The electron affinity of InAgSe2 (I-42d) is to be brought to 4.46 eV, within 0.03 eV, by a suitable choice of thickness of a film with (110) faces. The calculations use r2SCAN in VASP. Only the settings 6.6, 8.8, 10.9 and 13.1 Å are available for runs.

The result of the first run, at 6.6 Å, is 4.16 eV. The first run used a setting at one end of the available range, and its result was too low. Only settings on one side of it remain, so the next run uses 8.8 Å, which gives 4.46 eV. Since this falls within the tolerance, the search is complete after two runs.